### Search over strain along [0001] under uniaxial stress for a set mean nearest-neighbour distance of Al5GaN6 (P3m1)

The question is which strain along [0001] under uniaxial stress brings the mean nearest-neighbour distance of Al5GaN6 (P3m1) to 1.906 Å, within 0.001 Å. Calculations with PET-OMAD-S in UPET 0.3.1 answer it. Runs are possible only at -1.2, 0, +1.2 and +2.4 %.

The search starts at -1.2 %. The result is 1.895 Å. So far the result is too low. Since stretching a crystal usually moves its atoms apart, the next setting is +1.2 %. It gave 1.903 Å. A straight line through the last two runs reaches the target near +2.1 %. The nearest available setting is +2.4 %. It gives 1.906 Å. The value falls inside the tolerance. The search took three runs in all.